Strain along [100] under uniaxial stress required for a target mean nearest-neighbour distance in TiCu (P4/mmm)

Target: a mean nearest-neighbour distance of 2.69 Å for TiCu (P4/mmm), within 0.01 Å. Variable: strain along [100] under uniaxial stress. Method: PBEsol in CP2K. The available settings are limited to 0, +1.2, +2.4 and +3.6 %.

Run 1 at +3.6 % yields 2.61 Å. The first run used the setting at one end of the range, and its value came out too low. That leaves only the settings on one side, so +2.4 % is tried next. It gives 2.63 Å. The step was in the right direction but too small. At +1.2 %, further along, the result is 2.66 Å. The last two runs, joined by a straight line, put the target near 0.0 %. The run at 0 %, the closest setting available, gives 2.69 Å. This meets the target of 2.69 Å within tolerance, so no further runs are needed.

Complete run log, in sequence:

```
strain (%)  mean nearest-neighbour distance (Å)
3.6                                        2.61
2.4                                        2.63
1.2                                        2.66
0                                          2.69
```